# Required strain along [11-20] under uniaxial stress for a given transverse strain of Ga4In2SbAs5 (P3m1)

Goal: find the strain along [11-20] under uniaxial stress that brings the transverse strain of Ga4In2SbAs5 (P3m1) to -0.44 % within 0.05 %, using r2SCAN calculations in VASP 6.6.1. For this check, calculations are possible at -2, -1, +1 and +2 % only, and I cannot add intermediate settings.

At +1 % the result is -0.24 %.

The value so far is too high. Since a crystal that is stretched in one direction usually shrinks across it, I moved to +2 %, which gave -0.47 %.

That is within tolerance, so I stopped there.

By interpolation, the setting for exactly -0.44 % is close to +1.87 %.